## Searching crystals of space group P-6m2 for a target elastic constant C13

This protocol describes a search through 15 crystals of space group P-6m2 for an elastic constant C13 of 93.2 GPa, within 5.0 GPa. The candidates are calculated one by one with UPET at the PET-MAD-S 1.6 level.

We begin from values obtained in earlier calculations. The volume per atom of each candidate is shown below.

| candidate | volume per atom (Å³) |
|---|---|
| NbVRuC | 12.57 |
| Zr3HfNb4N8 | 11.25 |
| BaAlGe | 28.32 |
| Al2In3Ag3 | 20.18 |
| NaIn2TlC2 | 20.30 |
| Nb2AsP | 16.71 |
| InAg2Sn | 21.33 |
| BaAlSi | 27.68 |
| TiAl2Ag | 16.31 |
| PtRu9 | 13.70 |
| BaAlSn | 32.49 |
| HfNb2VN4 | 10.36 |
| Li2Be2SbAs | 17.73 |
| Hf2NbVN4 | 10.54 |
| Cs3BrCl2 | 44.32 |

The choice is guided by earlier results for crystals of space group P-6m2. In those, crystals with a larger volume per atom mostly show a lower elastic constant C13. We start with Li2Be2SbAs and obtain an elastic constant C13 of 9.7 GPa. Since we are below the target, we move to a smaller volume per atom. HfNb2VN4, at 10.36 Å³, gives 97.7 GPa. This value matches the target of 93.2 GPa, so the crystal is the one sought, and we stop here.